For LaAlO3 (I4/mcm), which biaxial strain in the (001) plane brings the volume per atom to 11.34 Å³? We accept a result within 0.02 Å³. Calculations are done with PBE, using CP2K. Runs are possible only at 0, +1, +2 and +3 %.

First run: 0 %. Result: 11.19 Å³. The current result is too low. We know that stretching a crystal usually gives it more volume. So we move to +1 %. The result there is 11.33 Å³. The result lies within the tolerance, so the search is over.